Finding the share of S replaced by Se that gives Sb2S3 (single layer) a chosen lattice parameter b

The question here is which share of S replaced by Se brings the lattice parameter b of Sb2S3 (single layer) to 10.96 Å, with a tolerance of 0.02 Å. The runs were done with PBE in VASP 6.6.1. We can run the calculations at 0, 33.3, 83.3 and 100 %, and at no other settings.

Starting at 0 %, we get 11.04 Å. Since the first run already used a setting at the edge of the range and gave too high a value, only one direction is left. The run with 83.3 % gives 10.61 Å. The runs at 0 % and 83.3 % bracket the target. A run at 33.3 %, between the two, gives 10.97 Å. The result lies within the tolerance, and the search is done after three runs. Between the runs, exactly 10.96 Å is reached at about 34.7 %, by interpolation.